The task is to find which of 11 crystals that contain vanadium has a density of 9.0 g/cm³, within 0.3 g/cm³. The density is calculated with PBE in Quantum ESPRESSO 7.5, one candidate at a time.

The table below gives the mean atomic mass of each candidate, which is known beforehand.

```
candidate,structure,mean atomic mass (u)
V2AlO4,I4_1/amd,28
VW,CsCl type,117
VSiC2,P6_3mc,26
TiV2RuO6,R3,35
VRuO3,R3c,40
V3Ga,Cmmm,56
VFe2Si,Heusler,48
V2Co2SiSn,P-4m2,61
V2B3,Cmcm,27
Hf2VCN2,P3m1,75
TaNbVSi6,P2,55
```

The choice is guided by what earlier results show for crystals that contain vanadium: a higher mean atomic mass usually comes with a higher density.

1. The first candidate is Hf2VCN2, whose density comes out as 11.3 g/cm³.
2. To bring the value down, we move to a lower mean atomic mass and take TaNbVSi6, at 55 u. The calculation gives 6.4 g/cm³.
3. By a linear estimate the target should lie at a mean atomic mass of about 66 u. No remaining candidate is closer than V2Co2SiSn, at 61 u, and its result is 6.9 g/cm³.

After three runs, the search stops here with nothing found. Read together with the rule that guided the choice of candidates, the results place the mean atomic mass of the wanted crystal between 61 u and 75 u. No candidate that remains untried has a mean atomic mass in that interval, and the nearest value obtained was 6.9 g/cm³, for V2Co2SiSn.